The aim is to find, among 8 crystals with the rock-salt structure, a crystal whose shear modulus equals 146.42 GPa to within 6.00 GPa. Candidates are evaluated successively by PW91 calculations with VASP. The following table gives the volume per atom of the candidates, taken from previous calculations.

| candidate | volume per atom (Å³) |
|---|---|
| ZrN | 12.15 |
| AlN | 8.42 |
| ScN | 11.51 |
| GeSe | 22.77 |
| SiC | 8.37 |
| VN | 8.78 |
| InN | 13.05 |
| GeS | 20.13 |

Within crystals with the rock-salt structure, a larger volume per atom has mostly been found together with a lower shear modulus in previous results, and this observation informs which candidate is examined next.

The first candidate is InN, with a calculated shear modulus of 93.36 GPa. The result being too low, the search proceeds to AlN, whose volume per atom of 8.42 Å³ is smaller. It returns 215.62 GPa. A straight line through the last two results places the target at a volume per atom of about 11.04 Å³. Among the remaining candidates, ScN (11.51 Å³) comes closest and gives 156.82 GPa. The linear estimate based on the preceding two results gives a volume per atom of roughly 12.06 Å³. We therefore calculate ZrN (12.15 Å³), the closest remaining candidate, and obtain 150.59 GPa. This crystal is therefore the one sought, and the search ends after four runs.